I wanted one of 8 crystals of space group Cm that contain nitrogen with a band gap of 3.08 eV, within 0.05 eV. The candidates were calculated one by one with MS2 in GPAW. The crystal structures were relaxed beforehand with a different method, PBE.

For each candidate, the mean atomic mass is already available:

```
candidate  mean atomic mass (u)
YAlGa2N4                   38.9
AlGa2N3                    34.7
ScAl2GaN4                  28.1
Sc2AlBN4                   23.0
AlGa2BN4                   29.2
AlIn2BN4                   40.4
Y2AlBN4                    34.0
GaAlN2                     31.2
```

The earlier results for crystals of space group Cm that contain nitrogen point to a trend: a higher mean atomic mass mostly goes along with a smaller band gap. That's what guides the choice here. Starting with AlIn2BN4, the calculated band gap is 0.66 eV. The value falls short, so the search moves to a lower mean atomic mass. ScAl2GaN4, with 28.1 u, comes out at 3.08 eV. It's within the tolerance, so this is the one. Total: two runs.